This search covers 13 crystals that contain germanium. The target minimum direct gap is 1.0 eV, with a tolerance of 0.2 eV. One candidate at a time is calculated with HSE06, using VASP. All structures had already been relaxed with r2SCAN. This is a different method from the one used for the values. The table below lists the mean atomic mass of each candidate. These values are already known.

```
candidate         mean atomic mass (u)
SiGeO4 (Cmmm)                     27.5
Hf3GeO8 (Cmmm)                    61.3
GeSn2N4 (P2_1/m)                  52.3
SiGe7 (P-43m)                     67.1
Sc2GeSnO7 (Cm)                    35.7
Ge5Te3Se2 (R-3m)                  90.4
Si4Ge11Sn (Pm)                    64.4
Si7GeC8 (F-43m)                   22.8
ZrSi2GeO8 (Pm)                    29.0
GaGe2SbTe5 (Cm)                  108.3
Ge2TeSe (Cm)                      88.0
SiGe6O8 (F-43m)                   39.5
Ba2GeO4 (I4/mmm)                  58.8
```

Earlier results for crystals that contain germanium show a pattern. Those with a higher mean atomic mass mostly have a smaller minimum direct gap. This guides our choice among them.

1. We start with Ge5Te3Se2. The calculation gives 0.5 eV.
2. The value is too low. We therefore choose a crystal with a lower mean atomic mass. That crystal is Ge2TeSe, with 88.0 u. It gives 1.0 eV.

The result lies within the tolerance. So this is the crystal sought.